To locate the biaxial strain in its plane giving a band gap of 1.12 eV (within 0.01 eV) for SnPbSeS (single layer), a series of LDA calculations was run in the unnamed plane-wave code. The grid of settings comprised -1.5, -0.75, 0, +0.75 and +1.5 % only.

Starting at 0 %, we obtained 1.16 eV. The result exceeded the target. With only one point available, the direction of change was unknown, and a further run at -0.75 % gave 1.12 eV. The result met the target of 1.12 eV within the tolerance, so no further runs were made.